This search finds the biaxial strain in the (0001) plane that gives MgZnO2 (R3m) a minimum optical phonon frequency of 120.65 cm⁻¹, within 0.60 cm⁻¹. Each run is a PBEsol calculation in VASP. The accessible settings are limited to -1.6, -0.8, 0, +0.8 and +1.6 %.

At 0 %, the first run yields 115.93 cm⁻¹. Below the target, and with one run the way to go is unclear. The run at -0.8 % gives 112.54 cm⁻¹. By a linear estimate the target lies at about +1.11 %. The run at +0.8 %, the nearest setting, gives 118.84 cm⁻¹. A straight line through the last two runs reaches the target at about +1.26 %. The nearest available setting, +1.6 %, gives 120.43 cm⁻¹. The result lies close enough to 120.65 cm⁻¹, within the tolerance, and the search is complete.